At which share of Ir replaced by Ag does the lattice parameter a of Ir (fcc) equal 4.0622 Å, within 0.0100 Å? The question is answered by TPSS calculations in VASP. Runs are restricted to the settings 0, 25, 75 and 100 %.

At 75 %, the first run yields 4.0200 Å. The value lies below the target. To establish the direction, a second run is made at 0 %, with the result 3.8554 Å.

A linear estimate from the last two runs places the target near 94 %. The closest available setting is 100 %, which gives 4.0900 Å. No setting was found. The results for 75 % and 100 % enclose the target of 4.0622 Å without either lying within the tolerance. A straight line between them meets the target at about 90 %. Of the two, 100 % gives the nearer value, 4.0900 Å.